**Matching a given change in volume per atom among point defects in crystals that contain gallium**

The aim is to find which of 11 point defects in crystals that contain gallium has a change in volume per atom of 1.0 %, within 0.2 %. The change in volume per atom is calculated for one candidate at a time with LDA in GPAW. The distance to the site's neighbours of each candidate, known from earlier calculations, is listed in the following table.

\begin{tabular}{lrrr}
\hline
candidate & crystal structure & defect & mean distance to neighbours (Å) \\
\hline
AlGa3As2P2 & Pm & 16.7\% Si, +1.6\% biaxial strain in the (001) plane & 2.34 \\
Ga2AsBr & R3m & 25\% S, −0.5\% biaxial strain in the (0001) plane & 2.41 \\
Al3Ga4As7 & Cm & Se-doped, cell of 28 atoms & 2.53 \\
Sc3Ga3In2 & P-6m2 & 25\% Cd & 3.04 \\
GaCuTeSe & I2\_12\_12\_1 & Sb-doped, cell of 32 atoms & 2.52 \\
Ga4Se3S & P3m1 & 25\% Si & 2.38 \\
AlGa4Sb5 & R3m & Te-doped, cell of 30 atoms & 2.73 \\
Al4GaAs5 & Imm2 & 10\% Ge & 2.43 \\
Ga3In3As5P & Pmm2 & 10\% S & 2.53 \\
MnGaPt & P6\_3/mmc & 25\% Ti & 2.79 \\
Al3GaP4 & Cc & 6.25\% C & 2.02 \\
\hline
\end{tabular}

Earlier results for point defects in crystals that contain gallium show that a larger distance to the site's neighbours mostly goes with a larger change in volume per atom. This tendency guided the choice of candidates.

The first candidate is Al4GaAs5 with 10% Ge, with a calculated change in volume per atom of 0.4 %.

The result lies below the target, so Sb-doped GaCuTeSe, whose distance to the site's neighbours is larger at 2.52 Å, is calculated next. It yields 1.1 %.

As the result lies within the tolerance, the search ended with this crystal.